### Dependence of the volume per atom of Cu2PdSn (P2_1/m) on biaxial strain in the (001) plane

Calculations with PET-OMAD-S, carried out in UPET, are used to find the biaxial strain in the (001) plane that brings the volume per atom of Cu2PdSn (P2_1/m) to 14.40 Å³, within 0.01 Å³. Of all possible settings, only -1, -0.5, 0, +0.5 and +1 % are covered by calculations.

Starting at 0 % yields 14.45 Å³. It is known that stretching a crystal usually gives it more volume. With the current value too high, the next run uses -0.5 % and yields 14.40 Å³. That result meets the target of 14.40 Å³ within the tolerance, so no further runs are needed.